The task is to find, among 12 films with (001) faces that contain fluorine, a crystal whose ionisation energy is 3.983 eV to within 0.200 eV. Each candidate is calculated in turn with PBEsol, using GPAW. For every candidate the band gap is known from earlier calculations, and the table below summarises these values.

| candidate | crystal structure | film | band gap (eV) |
|---|---|---|---|
| Sr4H7F(001) | – | 14 Å, F at the surface | 3.0 |
| MgF2(001) | rutile | 13.7 Å | 6.1 |
| SiGe2F(001) | – | 10 Å, H-capped, F at the surface | 0.6 |
| Zn3Hg2F10(001) | – | 8 Å, Hg at the surface | 2.2 |
| CsReN2F2(001) | C2/c | 12.2 Å | 1.6 |
| KF(001) | rock salt | 5.3 Å | 5.2 |
| NaBF4(001) | Cmcm | 10.3 Å | 7.7 |
| NaAsHF5(001) | – | 8 Å, H at the surface | 5.6 |
| ZnF2(001) | – | 8 Å, Zn at the surface | 3.5 |
| Rb2CaH3F(001) | – | 15 Å, F at the surface | 3.0 |
| Ba2Cl3F(001) | – | 9 Å, F at the surface | 4.9 |
| Mg2Zn3F10(001) | – | 8 Å, Mg at the surface | 4.1 |

We can guide the search with a trend seen in earlier results for films with (001) faces that contain fluorine: where the band gap is larger, the ionisation energy is mostly higher as well.

1. Our first choice is KF(001). Its ionisation energy is 5.998 eV.
2. Too high. A crystal with a smaller band gap should bring us closer, so we try Sr4H7F(001) with 3.0 eV, which gives 4.114 eV.

The search among the crystals is complete, since this one meets the target of 3.983 eV.